At which strain along [001] under uniaxial stress does the maximum atomic spin moment of LaMnGe (P4/nmm) come to 3.53 μB, within 0.01 μB? We answered this with r2SCAN+SOC calculations in VASP. Structural relaxation had been done with PBEsol before these calculations. Only -2, -1, 0, +1 and +2 % are available as settings for the runs.

We started at −1 %. This gives 3.51 μB. This is too low. To find the direction, we made a second run at −2 %, which gives 3.53 μB. The result is close enough to 3.53 μB, so no further runs were needed.